I wanted to find out which of 13 crystals of three elements had an elastic constant C12 of 29 GPa, within 2 GPa. The candidates were calculated one at a time with PBEsol+D3 in GPAW 26.7.0.

The following table gives the mean nearest-neighbour distance of the candidates, which had been calculated earlier.

```
candidate         structure  mean nearest-neighbour distance (Å)
In2BiAs               P-4m2                                2.705
SiGeC6                P-4m2                                1.696
CsNa2Sb             Heusler                                3.430
CsNa2Bi             Heusler                                3.489
Al3Sb2As               P3m1                                2.549
Zn3Te2Se              I-4m2                                2.520
GeSeS                  P3m1                                2.463
Cd3Te2Se              I-4m2                                2.695
CsCdBr3    cubic perovskite                                2.952
Ga3AsP2                P3m1                                2.375
CsNa2As             Heusler                                3.301
Mg3ZnSe4              P-43m                                2.478
Al3AsP2                P3m1                                2.373
```

Earlier results for crystals of three elements showed that those with a larger mean nearest-neighbour distance mostly had a lower elastic constant C12, and this was used to guide the choice of candidates.

The first candidate was Mg3ZnSe4, with a calculated elastic constant C12 of 50 GPa.

Because the result was too high, the search turned to a larger mean nearest-neighbour distance. CsCdBr3, with a mean nearest-neighbour distance of 2.952 Å, gave 20 GPa.

A linear estimate from the last two results placed the target at a mean nearest-neighbour distance of about 2.810 Å. The nearest candidate left was In2BiAs (2.705 Å), which gave 30 GPa.

Since this was close enough to 29 GPa, this crystal was the one looked for and the search ended after three runs.